Which biaxial strain in the (001) plane gives Si2GeSnO8 (P2/m) a volume per atom of 9.37 Å³, to within 0.01 Å³? We find out by calculating with rigid-ion Morse in LAMMPS 22 Jul 2025. The settings we can actually compute are -0.75, 0, +0.75 and +1.5 %, and that is the full list.

Our first try is at 0 %, and it comes out at 9.45 Å³. Right now we are too high. Here the physics helps: stretching a crystal usually gives it more volume. That points us to -0.75 %, which gives 9.37 Å³. We are within the tolerance now, so we can stop. In total it takes two runs.